This part of the data set looks for a crystal among 11 crystals that contain antimony whose maximum zone-centre phonon frequency without LO shift is 163 cm⁻¹, to within 20 cm⁻¹. Candidates are calculated one after the other with MACE-MPA-0 in MACE. Before any calculation of the target property, the mean atomic mass of every candidate was already available, as listed below.

```
candidate      structure  mean atomic mass (u)
TbNiSb      half-Heusler                   113
B4SbAsP2            Pmm2                    38
TaPb2SbO6         P4/mmm                    81
AlGa7Sb2P6            Pm                    59
Sc2TiSbO6             R3                    36
Ga2In2Sb3N           R3m                    94
AlSb         zinc blende                    74
GaSb2P3            P-6m2                    68
Sb2SeO2           I4/mmm                    71
LaSb3O8               Cm                    53
Sr5Sb3O12            P-1                    50
```

In earlier results for crystals that contain antimony, a lower maximum zone-centre phonon frequency without LO shift mostly appears together with a higher mean atomic mass, and the search used this relation to decide which candidates to calculate.

The first candidate is Ga2In2Sb3N, which gives 516 cm⁻¹.

That result is too high, so the next candidate is a crystal with a higher mean atomic mass: TbNiSb, whose mean atomic mass is 113 u. It gives 168 cm⁻¹.

The target is met by TbNiSb, with 168 cm⁻¹. This took two runs in all.